The target was a band gap of 0.83 eV, within 0.06 eV, among 15 crystals that contain antimony. Calculations used HSE06 in VASP, one candidate at a time. Structure relaxation had been done earlier with r2SCAN. The table below gives the known mean atomic mass of every candidate.

```
candidate,structure,mean atomic mass (u)
Ag3Sb,P6_3/mmc,111.3
AlGa3SbP3,Pmm2,56.4
AlInSbAs,R3m,84.6
Na2Mg2SbP,P4mm,41.2
InSb,NiAs type,118.3
Ga2SbAs2P,Imm2,73.7
Al2In4B2Sb7As,Amm2,91.4
AlGa4Sb2As3,R3m,77.4
Ga8SbP7,F-43m,56.0
Al5SbAs2P2,Imm2,46.8
GaSb3N4,P3m1,61.4
Sb2SeO2,I4/mmm,70.9
Al2Ga2SbP3,Amm2,51.0
GaIn2SbAs2,I-4m2,95.2
Al2GaInSb4,P1,90.7
```

Earlier data on crystals that contain antimony linked a higher mean atomic mass with a smaller band gap in most cases. This relation, limited to crystals that contain antimony, directed the search.

For AlInSbAs, the first candidate, the result was 0.74 eV.

Too low. A lower mean atomic mass was sought, and AlGa4Sb2As3, at 77.4 u, gave 0.32 eV.

The result for AlGa4Sb2As3 moved away from the target, against the rule of thumb, so the mean atomic mass was not all that counted. The search continued. Since the value fell short of the target, AlGa3SbP3 was chosen for its lower mean atomic mass of 56.4 u. Its result was 1.47 eV.

A linear estimate from the last two results placed the target near a mean atomic mass of 68.1 u. The closest candidate left was Sb2SeO2, at 70.9 u, which gave 0.60 eV.

A straight line through the last two results put the target at a mean atomic mass of about 67.1 u. Of the remaining candidates, GaSb3N4 came nearest (61.4 u) and gave 0.84 eV.

This crystal met the target, so the search stopped here.